The question is which of 11 crystals that contain phosphorus has an effective electron mass of 0.49 mₑ, within 0.05 mₑ. The effective electron mass is calculated with mBJ in VASP, one candidate at a time. All structures used here had previously been relaxed with PBEsol. Earlier calculations supply the minimum direct gap of the candidates, which the table below collects.

```
candidate          minimum direct gap (eV)
Ga2BP3 (I-4m2)                        1.44
Al3AsP2 (P3m1)                        3.08
Al3InAs2P2 (Pmm2)                     2.06
In3As2P (P3m1)                        0.84
Al3As2P (P3m1)                        2.95
LuCuPI (P3m1)                         2.28
LiZnPS4 (I-4)                         3.98
Li2NbPO6 (R3)                         4.46
Ga3As2P (P3m1)                        1.88
AlIn2AsP2 (Imm2)                      1.97
Al4As3P (Amm2)                        2.15
```

In crystals that contain phosphorus, as earlier results show, the effective electron mass mostly rises with the minimum direct gap, being larger where the minimum direct gap is larger, and the choice follows this. The calculation for Ga3As2P, taken first, yields 0.15 mₑ. This result is too low, so a crystal with a larger minimum direct gap is taken next: LuCuPI, with a minimum direct gap of 2.28 eV. It gives 0.48 mₑ. The crystal sought is thus found, its value meeting the target of 0.49 mₑ within the tolerance.